## A chosen effective electron mass sought among crystals of four elements

For 10 crystals of four elements, the aim was to find one with an effective electron mass of 0.225 mₑ, within 0.010 mₑ. The effective electron mass was obtained one candidate at a time, with PW91 in FLEUR. The crystal structures had been relaxed with r2SCAN before these calculations were made.

The table below gives the minimum direct gap for each candidate, as obtained in earlier calculations.

| candidate | structure | minimum direct gap (eV) |
|---|---|---|
| La2ScAlO6 | I4/m | 3.6 |
| RbKCd2F6 | Fm-3m | 3.2 |
| RbKMg2F6 | Fm-3m | 7.4 |
| BaHfSO2 | P4/mmm | 2.4 |
| MgPbTeSe | P3m1 | 1.9 |
| Zn4TeSe2S | P3m1 | 0.4 |
| Cs2AgSbCl6 | Fm-3m | 2.3 |
| ZrTiSn2O6 | Fm-3m | 1.8 |
| MgSnTeSe | P3m1 | 0.5 |
| RbKCa2F6 | Fm-3m | 6.5 |

The candidates were chosen with the help of earlier results for crystals of four elements, in which a larger minimum direct gap mostly goes together with a larger effective electron mass.

1. For BaHfSO2, the first candidate, the effective electron mass came out as 0.402 mₑ.
2. The result exceeded the target, and Zn4TeSe2S, whose minimum direct gap was 0.4 eV, was chosen for its smaller minimum direct gap. It gave 0.108 mₑ.
3. By a linear estimate through the last two results, the target lies at a minimum direct gap of about 1.2 eV. Among the remaining candidates, ZrTiSn2O6 is closest, at 1.8 eV, and gave 0.251 mₑ.
4. Too high a result was obtained, and the next candidate, MgSnTeSe, was picked for its smaller minimum direct gap of 0.5 eV. Its result is 0.224 mₑ.

The tolerance is met, so this is the crystal that was being looked for.